Films that contain indium screened for surface energy

Among 11 films that contain indium, one with a surface energy of 0.468 J/m² (tolerance 0.060 J/m²) is sought. Each candidate is calculated in turn at the SevenNet-l3i5 level in SevenNet 0.13.0.

Values of mean nearest-neighbour distance for each candidate, from earlier calculations, are listed below.

| candidate | crystal structure | film | mean nearest-neighbour distance (Å) |
|---|---|---|---|
| LiInSi2O6(001) | C2/c | 7.6 Å | 1.70 |
| GaInBi2(001) | P4_2/nmc | 14.8 Å | 3.00 |
| Ga2InAu2(0001) | P6_3/mmc | 19.3 Å | 2.67 |
| Sc5InN6(100) | C2/m | 9.6 Å | 2.16 |
| AlInSbP(11-20) | R3m | 8.6 Å | 2.49 |
| InAu3O2(0001) | R-3m | 6.8 Å | 2.08 |
| In5AsN4(100) | Imm2 | 7.3 Å | 2.17 |
| InAuO2(10-10) | R-3m | 3.8 Å | 2.04 |
| In2Ge2O7(110) | C2/m | 10.6 Å | 1.84 |
| InNi2Bi(100) | Pmn2_1 | 4.0 Å | 2.55 |
| Al2GaInN4(11-20) | P3m1 | 4.9 Å | 1.89 |

In earlier results for films that contain indium, mean nearest-neighbour distance and surface energy mostly change in opposite directions. Candidates are chosen accordingly. For In5AsN4(100), the first candidate, the calculated surface energy is 0.777 J/m². Since the value is above the target, AlInSbP(11-20) is chosen next for its larger mean nearest-neighbour distance of 2.49 Å. It yields 0.536 J/m². Fitting a straight line to the last two points, the target corresponds to a mean nearest-neighbour distance near 2.58 Å. InNi2Bi(100), at 2.55 Å, is the nearest candidate left and yields 0.429 J/m². With this result the target of 0.468 J/m² is met. This is the crystal sought.